Computational screening of crystals that contain silicon by band gap

We seek, among 12 crystals that contain silicon, a crystal whose band gap equals 2.84 eV to within 0.20 eV. Each candidate is computed in turn with PBE in ABINIT.

For each candidate, the formation energy from earlier calculations is shown below.

```
candidate,formation energy (eV/atom)
CoIrSi4 (P4/mmm),-0.471
SiO2 (P3_121),-2.763
Ag2Si2O5 (P2),-1.786
WSi2 (I4/mmm),-0.336
Si2SnO6 (C2/c),-2.307
SiSn (zinc blende),0.153
W2MoSi6 (Fmmm),-0.384
TiTaSi4 (Amm2),-0.415
HfSiO4 (F-43m),-3.035
Cs2Na2SiO4 (P-1),-1.966
YAlRu3Si (P6_3/mmc),-0.501
Zr2HfSiO8 (Cmm2),-3.093
```

The choice of candidates relies on a trend from earlier results for crystals that contain silicon: a higher formation energy mostly goes with a smaller band gap. For Ag2Si2O5, the first candidate, the calculated band gap is 1.15 eV. Next is SiO2, whose formation energy of -2.763 eV/atom is lower. Its result is 5.71 eV. From a straight line through the two latest points, the target lies near a formation energy of -2.148 eV/atom. We calculate Si2SnO6, at -2.307 eV/atom, and obtain 2.96 eV. Matching the target of 2.84 eV, this crystal is the one sought, found after three runs.